A search was made for the biaxial strain in the (111) plane at which the in-plane stress of ZnS (zinc blende) equals -0.591 GPa to within 0.100 GPa, using Stillinger-Weber as implemented in LAMMPS. Only the settings -1, -0.5, +0.5 and +1 % can be examined, as the runs are restricted to these values.

Starting at +0.5 %, the calculation gives 0.476 GPa. It is known that more stretching needs more tensile stress. As the result so far was too high, the search continued with -1 %, yielding -1.211 GPa. Drawing a straight line through the last two points suggests a setting of about -0.45 %. The calculation at -0.5 %, the nearest possible value, gives -0.545 GPa. This lies within the tolerance, and the search ended there.